**Search among films with (110) faces for a target work function**

Candidates: 12 films with (110) faces. Target: a work function of 3.52 eV, within 0.05 eV. Method PBE, code GPAW, one candidate per run.

Candidates and their mean nearest-neighbour distance, from prior calculations:

```
candidate     crystal structure                    film  mean nearest-neighbour distance (Å)
Cu(110)                     fcc                  14.2 Å                               2.5291
NiSiGe(110)        half-Heusler                   9.9 Å                               2.3813
ScAg(110)             CsCl type                   4.9 Å                               2.8132
PdSi(110)                P4/nmm                   9.6 Å                               2.4587
LuPtBi(110)        half-Heusler                   7.1 Å                               2.8284
Ge5Pb(110)                 C2/m                   8.0 Å                               2.5850
ZnCu(110)             CsCl type                   8.4 Å                               2.5808
Ca2Li(110)                    –  7 Å, Ca at the surface                               2.9770
Fe3Co(110)                Fm-3m                   8.0 Å                               2.4326
GeSiC2(110)              P4/mmm                   8.5 Å                               2.0623
AlNi(110)             CsCl type                   8.2 Å                               2.4592
Li2AlPd(110)              F-43m                   6.5 Å                               2.5600
```

For films with (110) faces, previous results link a larger mean nearest-neighbour distance to a smaller work function in most cases, which informs the next choice. The search starts with ZnCu(110), which gives 4.57 eV. Since the value is above the target, a candidate with a larger mean nearest-neighbour distance follows: Ca2Li(110), at 2.9770 Å. Result: 3.55 eV. The target value 3.52 eV is met by this crystal, and the search stops.